We searched for the biaxial strain in the (001) plane that brought the maximum zone-centre phonon frequency without LO shift of BeO (P4_2/mnm) to 961.87 cm⁻¹, to within 1.00 cm⁻¹, using PBE calculations in the unnamed plane-wave code. Only a fixed set of settings was available for the simulations: -2, -1, 0, +1 and +2 %.

The first run, at 0 %, gave 956.22 cm⁻¹. That was too low, and a single run could not show which way to go, so a second run followed at +2 %. It gave 943.39 cm⁻¹. A straight line through the last two runs reached the target at about -0.9 %. The nearest available setting was -1 %, which gave 961.39 cm⁻¹. That was close enough to 961.87 cm⁻¹, and the search ended after three runs.